Searching over the pressure to reach a target change in volume per atom for Al2Ga (C2/c)

We searched for the pressure at which Al2Ga (C2/c) had a change in volume per atom of -4.6 %, allowing a deviation of 0.5 %. All runs used PBEsol in GPAW. We could only run calculations at 4, 8, 12 and 16 GPa, so we limited the search to these settings.

As a starting point we chose 12 GPa. The result was -11.5 %. That was too low. To learn which way the value changed, we ran a second calculation at 8 GPa, which gave -8.4 %.

The last two runs defined a straight line, which met the target at about 3.1 GPa. We chose 4 GPa as the nearest setting, and it gave -4.7 %. That result fell within the tolerance of the target, and we ended the search after three runs.